Finding the pressure at which FeS2 (Pa-3) reaches a given bulk modulus

Consider FeS2 (Pa-3). Calculations with PBEsol in VASP are used to find the pressure at which its bulk modulus equals 205 GPa, to within 4 GPa. Runs are available only at 0, 5, 10, 15 and 20 GPa, and no intermediate settings may be used.

We begin at 0 GPa and obtain 183 GPa. The first run sat at the very edge of the available settings, and its value came out too low. That leaves only one direction in which to move, so the next run uses 5 GPa. The result is 206 GPa. The result is within the tolerance of the target, so we stop here, having made two runs.